The search covers 12 crystals that contain lanthanum. The target is a maximum zone-centre phonon frequency without LO shift of 331.4 cm⁻¹ with a tolerance of 9.0 cm⁻¹, and each candidate is calculated singly with LDA in CP2K.

The mean atomic mass of each candidate needs no new calculation. It is given in the table below.

```
candidate	structure	mean atomic mass (u)
LaSe	rock salt	108.94
LaS	rock salt	85.48
LaYO3	P3m1	55.16
LaZn	CsCl type	102.14
La2I3F3	Amm2	89.44
LaAlAsP	P3m1	67.95
LaHg	CsCl type	169.75
LaGa2	P6/mmm	92.79
LaCu2	P6/mmm	88.67
LaSb2As3	P-6m2	101.20
LaYGeI2	R3m	110.85
LaN2	fluorite	55.64
```

In crystals that contain lanthanum, the maximum zone-centre phonon frequency without LO shift and the mean atomic mass have mostly varied in opposite directions in earlier results. The search relies on this tendency when choosing candidates.

First, LaSe is examined. Its maximum zone-centre phonon frequency without LO shift is 191.5 cm⁻¹.

This result is too low. A crystal with a lower mean atomic mass is taken next. This is LaAlAsP, with a mean atomic mass of 67.95 u, and it gives 336.5 cm⁻¹.

This crystal is therefore the one sought, and the search ends.